The share of P replaced by As at which the formation energy of ZrP2S6 (P4_2/m) reaches −0.46 eV/atom, within 0.01 eV/atom, is sought by calculations with PBE in the unnamed plane-wave code. Calculations are available for 0, 25, 50, 75 and 100 % only.

At 50 %, the first run yields −0.57 eV/atom.

Too low a value is obtained, so a second run is made at 100 % to establish the direction. The result is −0.46 eV/atom.

This is within the tolerance, and the search is ended.